A crystal with the target elastic constant C33 among crystals that contain platinum

Among 13 crystals that contain platinum, I searched for one with an elastic constant C33 of 203.08 GPa, to within 10.00 GPa, calculating candidates one by one with SevenNet-0 in SevenNet. The formation energy of each candidate is known from earlier calculations:

```
candidate     structure  formation energy (eV/atom)
Al2NiCuPt          P3m1                      -0.575
FeNi6Pt          P4/mmm                      -0.005
Cr5Ni4Pt         P4/mmm                       0.019
Fe2PtRu          P4/mmm                      -0.010
Pd3PtTe4          P-3m1                      -0.365
Li2Pt4BiAsO8       P4mm                      -0.977
CoNiPt             P3m1                       0.049
MgAuPt4             P-6                      -0.316
PtRhRu2            P3m1                       0.061
Al3CoNiPt          P4mm                      -0.758
PtPb2              P31m                      -0.171
Ga2FePt          P4/mmm                      -0.373
Zn3Pt2         P6_3/mmc                      -0.334
```

For crystals that contain platinum, earlier results suggest that the elastic constant C33 is mostly higher when the formation energy is higher. I pick the next candidate with this in mind. The first candidate is Li2Pt4BiAsO8, and its elastic constant C33 comes out as 81.47 GPa. Too low, so I move to a higher formation energy and pick Al2NiCuPt (-0.575 eV/atom). The result is 247.88 GPa. Going by a straight line through the last two results, the target lies near a formation energy of -0.683 eV/atom. The closest remaining candidate is Al3CoNiPt, at -0.758 eV/atom, which gives 203.73 GPa. That matches the target of 203.08 GPa, so the search ends here after three runs.